What thickness of a film with (010) faces gives FeNiPd (Imm2) the wanted net spin moment per atom

Question: at which thickness of a film with (010) faces does the net spin moment per atom of FeNiPd (Imm2) reach 1.28 μB, within 0.01 μB? I answer it with LDA calculations in SIESTA. My calculations are restricted to 3.5, 5.3, 7 and 8.8 Å, so the answer has to come from those runs.

Starting point: 5.3 Å, giving 1.34 μB. The value is above the target, but one point is not enough to know which way to go. At 8.8 Å I get 1.29 μB. The result matches the target of 1.28 μB closely enough, so I end the search.